Finding the share of Al replaced by B for a target Young's modulus in AlN (wurtzite)

At which share of Al replaced by B does the Young's modulus of AlN (wurtzite) come to 313 GPa, within 30 GPa? This is answered with calculations in VASP 6.6.1, using PBEsol. We can run calculations at the following settings only: 0, 50, 75 and 100 %.

At 100 %, the first run gives 875 GPa. With the starting setting at the edge of what is available and its result above the target, the search can only proceed in one direction. It moves to 50 %, where the calculation returns 411 GPa. The value moved toward the target without reaching it. The search continues in the same direction at 0 %. It yields 300 GPa. This value is close enough to 313 GPa. The search ends after three runs.

The table below lists all runs described above, in the order in which they were made.

\begin{tabular}{lr}
\hline
share replaced (\%) & Young's modulus (GPa) \\
\hline
100 & 875 \\
50 & 411 \\
0 & 300 \\
\hline
\end{tabular}